We want the share of B replaced by Al at which B2AsP (P-4m2) has a maximum zone-centre vibration frequency of 620.2 cm⁻¹, within 20.0 cm⁻¹. To find it, runs are made with PBEsol in Quantum ESPRESSO. A run may be requested at 0, 25, 75 and 100 %, but not at any other setting.

The search starts at 100 %. The result there is 413.6 cm⁻¹.

With the first run already at an end of the range and its value too low, there was just one direction left to go. Moving that way to 75 % gave 620.2 cm⁻¹.

The value lies inside the tolerance, so the search finishes with two runs.